### Selecting a crystal by density from a set of crystals of space group P6_3/mmc that contain iodine

Consider 13 crystals of space group P6_3/mmc that contain iodine. Using PBE in VASP 6.6.1, we calculate the density candidate by candidate until one reaches 8.52 g/cm³ within 0.20 g/cm³. The mean atomic mass is already known for every candidate and is listed in the table below.

| candidate | mean atomic mass (u) |
|---|---|
| AgI3 | 122.14 |
| Y3I | 98.40 |
| KI3 | 104.95 |
| Cs3Sc2I9 | 116.48 |
| NbI | 109.90 |
| NbPbI | 142.34 |
| TmI4 | 135.31 |
| CaGaI3 | 98.10 |
| PrW2I2 | 152.48 |
| CaYI3 | 101.94 |
| SrHgI3 | 133.78 |
| NaI2 | 92.26 |
| Si2I | 61.02 |

Earlier results give a useful hint here. For crystals of space group P6_3/mmc that contain iodine, a higher mean atomic mass mostly goes together with a higher density, so we can use the mean atomic mass of each candidate to guide the choice. We start with Y3I, for which the calculation gives 5.39 g/cm³. The value lies below the target, so the next candidate should have a higher mean atomic mass. We take NbPbI, with 142.34 u, and obtain 8.64 g/cm³. We have therefore found the crystal we were looking for, after two runs in total.